## Which of the crystals that contain hafnium has the wanted volume per atom

The task is to find which of 12 crystals that contain hafnium has a volume per atom of 21.708 Å³, within 0.200 Å³. We calculate the volume per atom for one candidate at a time with PBE+D3(BJ) in VASP 6.6.1. We already know the mean atomic mass of all candidates. Here it is:

| candidate | structure | mean atomic mass (u) |
|---|---|---|
| ZrHfSnTe6 | P3m1 | 128 |
| ZrHfTiTe6 | R3 | 120 |
| HfNCl | Pmmn | 76 |
| HfTeSe | Cm | 128 |
| HfSn3Se8 | Cm | 97 |
| Hf3SnSe5S3 | P3m1 | 95 |
| HfPt2TeSe5 | Cm | 121 |
| Hf2SeS3 | P-3m1 | 89 |
| HfW3Te2Se6 | P3m1 | 122 |
| ZrHf4S10 | C2/m | 75 |
| HfTaSe3S | P3m1 | 105 |
| ZrHfSe4 | C2/m | 98 |

Among crystals that contain hafnium, a higher mean atomic mass mostly goes with a larger volume per atom, according to earlier results. That helps us decide which candidate to try.

The search begins with ZrHfSnTe6. Its volume per atom is 29.573 Å³. Since the result is too high, the next candidate should have a lower mean atomic mass. We take ZrHf4S10 (75 u) and get 21.573 Å³. This is the one we were looking for, found after two runs.